Using CHGNet 0.3.0 in the chgnet package, the strain along [1-100] under uniaxial stress is varied until the density of Li3Ag3Sn2 (R3m) lies within 0.01 g/cm³ of 6.58 g/cm³. The available settings were limited to -1, -0.5, 0, +0.5 and +1 %.

Starting at +0.5 %, the calculation gives 6.62 g/cm³. This is too high, and one run does not show which way to go, so a second run is made at −0.5 %. It gives 6.52 g/cm³. Linear estimation from the last two runs gives about +0.10 %. At 0 %, the closest setting available, the result is 6.58 g/cm³. That result lies close enough to 6.58 g/cm³, so no further run is needed.